This study addressed the share of Ge replaced by Si required for a maximum zone-centre vibration frequency of 796.0 cm⁻¹ in Ge3N4 (Fd-3m), within 7.0 cm⁻¹. The maximum zone-centre vibration frequency was calculated with PBE using the unnamed plane-wave code. Only the settings 0, 33.3, 66.7, 83.3 and 100 % were available for the calculations.

We started at 83.3 % and obtained 908.4 cm⁻¹. The result exceeded the target. Since one run could not indicate the direction, a further run followed at 33.3 %, which gave 831.2 cm⁻¹. A linear estimate based on the last two runs gave about 11 %, and the next calculation was made at the nearest setting, 0 %. It gave 796.1 cm⁻¹. The target of 796.0 cm⁻¹ was thus met within the tolerance, and no further runs were made.

The runs described above were made in the order shown below.

| share replaced (%) | max. vibration at Γ (cm⁻¹) |
|---|---|
| 83.3 | 908.4 |
| 33.3 | 831.2 |
| 0 | 796.1 |